We look for the biaxial strain in the (110) plane that gives Al2RuMo5 (P-4m2) a mean nearest-neighbour distance of 2.5486 Å, to within 0.0010 Å, using SevenNet-0 in SevenNet. We can run the calculations only at -1.6, -0.8, 0, +0.8 and +1.6 %.

We start at 0 % and get 2.5417 Å.
The value so far is too low. Since stretching a crystal usually moves its atoms apart, the next run moves to +0.8 %, which gives 2.5480 Å.
That is within the tolerance. The search takes two runs in total.